Picking one of the crystals that contain gallium by its mean nearest-neighbour distance

Using PBEsol in Quantum ESPRESSO, the mean nearest-neighbour distance of 11 crystals that contain gallium is calculated one at a time until one comes to 1.950 Å, within 0.030 Å. The mean atomic mass of each candidate is already known and is listed below.

```json
[
  {"candidate": "Y3ScGaInN6 (Cm)", "mean atomic mass (u)": 48.4},
  {"candidate": "Al2GaInAs2P2 (Cm)", "mean atomic mass (u)": 56.3},
  {"candidate": "Al2GaIn2As5 (Cm)", "mean atomic mass (u)": 72.8},
  {"candidate": "Ga2PN (R-3m)", "mean atomic mass (u)": 46.1},
  {"candidate": "GaIn2B5N8 (Pm)", "mean atomic mass (u)": 29.1},
  {"candidate": "ScGa2InO6 (R3)", "mean atomic mass (u)": 39.5},
  {"candidate": "Y2Ga3N5 (R-3m)", "mean atomic mass (u)": 45.7},
  {"candidate": "Ga5As3N2 (C2)", "mean atomic mass (u)": 60.1},
  {"candidate": "GaInCuO4 (R3m)", "mean atomic mass (u)": 44.6},
  {"candidate": "GaInAg6 (P4/mmm)", "mean atomic mass (u)": 104.0},
  {"candidate": "TaGa3 (I4/mmm)", "mean atomic mass (u)": 97.5}
]
```

What helps here is that, for crystals that contain gallium, earlier results show a higher mean atomic mass mostly going with a larger mean nearest-neighbour distance. I picked candidates on that basis.

Starting with Ga2PN, the result was 2.280 Å. Too high, so the search moved to a lower mean atomic mass. The next candidate, ScGa2InO6 with 39.5 u, gave 1.967 Å. Since that is close enough to 1.950 Å, this crystal is the one the search was meant to find, and the search ends after two runs.